Among 12 crystals that contain lead, a crystal with a volume per atom of 29.63 Å³, within 1.00 Å³, was sought. Candidates were calculated one after another with PBE in the unnamed plane-wave code.

Each candidate's mean atomic mass was available in advance and is shown in the table below.

```
candidate         structure  mean atomic mass (u)
NaYPb4               P4/mmm                   157
SnPbO2                 P4mm                    89
Pb4TeSe3             P4/mmm                   149
Cu2PbS4               P-42m                    66
PbO2                 rutile                    80
GaPbI3     cubic perovskite                   132
Sn2PbO2                P3m1                    95
Pb3F2                 P-3m1                   132
Pb4TeSe3              Pm-3m                   149
SnPb5Se6              P-3m1                   136
Sn2Pb3Se5              R-3m                   125
PbF2                   Pnma                    82
```

Earlier results for crystals that contain lead showed that those with a higher mean atomic mass mostly had a larger volume per atom, and this guided the choice of candidates.

The calculation for SnPbO2, the first candidate, gave 20.36 Å³.

The result was too low. A candidate with a higher mean atomic mass was therefore chosen, Sn2Pb3Se5 at 125 u, and it gave 29.18 Å³.

This was the crystal that had been sought, and the search ended there.